At what strain along [0001] under uniaxial stress would the density of LaCu2 (P6/mmm) reach 7.414 g/cm³, within 0.004 g/cm³? Calculations with PBEsol in VASP were used to find out. Only a fixed set of settings was available for the simulations: 0, +0.8, +1.6 and +2.4 %.

At 0 %, the starting point, the result was 7.445 g/cm³.

With the current value too high, the search drew on a basic fact: stretching a crystal usually lowers its density. Following it, the next run was made at +1.6 % and gave 7.389 g/cm³.

According to a linear estimate from the last two points, the target lay at about +0.89 %. The run at +0.8 %, the nearest setting, gave 7.417 g/cm³.

This result fell within the tolerance, so no further runs were needed. In all, the search took three runs.